The goal is a mean nearest-neighbour distance of 2.6412 Å for SrMnSbF (P4/nmm), with a tolerance of 0.0008 Å. We vary the biaxial strain in the (001) plane and calculate each case with r2SCAN in VASP. The choice is restricted. Runs are possible at -0.75, 0, +0.75 and +1.5 %, and not at values in between.

Our first run is at 0 %. It yields 2.6311 Å. Here the result is too low. Since stretching a crystal usually moves its atoms apart, we can tell where to look rather than guess. The next run uses +0.75 %, and it yields 2.6362 Å. From the last two points, a straight line predicts the target at roughly +1.49 %. At +1.5 %, the nearest available setting, we get 2.6411 Å. We are now within the tolerance, and the search is complete.